This search looks for a band gap of 2.32 eV, within 0.20 eV, among 16 crystals of space group Fmm2. Each candidate is calculated in turn with r2SCAN in VASP. Earlier calculations give the formation energy of each candidate, as listed below.

```json
[
  {"candidate": "Sc7AlN8", "formation energy (eV/atom)": -1.9818},
  {"candidate": "Zr5HfAgAu2", "formation energy (eV/atom)": -0.3525},
  {"candidate": "Ag12Sn3Sb", "formation energy (eV/atom)": 0.0218},
  {"candidate": "ZrSi3O8", "formation energy (eV/atom)": -3.1211},
  {"candidate": "Al2GaIn5Sb2P6", "formation energy (eV/atom)": -0.3773},
  {"candidate": "NbWMo", "formation energy (eV/atom)": -0.0668},
  {"candidate": "Mg2Ge2SeC2S", "formation energy (eV/atom)": -0.0970},
  {"candidate": "Cs2Pb2Br5Cl", "formation energy (eV/atom)": -1.6464},
  {"candidate": "Al3NiCu2", "formation energy (eV/atom)": -0.1398},
  {"candidate": "La3GeN3O2", "formation energy (eV/atom)": -2.0814},
  {"candidate": "VPdPt", "formation energy (eV/atom)": -0.4630},
  {"candidate": "Au12Sn3Sb", "formation energy (eV/atom)": 0.0123},
  {"candidate": "Ag2HgSnTe2S2", "formation energy (eV/atom)": -0.2147},
  {"candidate": "In4TeSeS2", "formation energy (eV/atom)": -0.5043},
  {"candidate": "Si3SnO8", "formation energy (eV/atom)": -2.6003},
  {"candidate": "ZnIn2Te2Se2", "formation energy (eV/atom)": -0.6147}
]
```

Earlier results for crystals of space group Fmm2 show that a higher formation energy mostly goes with a smaller band gap. This trend guides the choice of candidates. The search begins with Si3SnO8. Its band gap is 4.22 eV. The result is too high. We therefore pick a crystal with a higher formation energy: Cs2Pb2Br5Cl, at -1.6464 eV/atom. It gives 2.22 eV. It matches 2.32 eV within the tolerance. The search ends after two runs.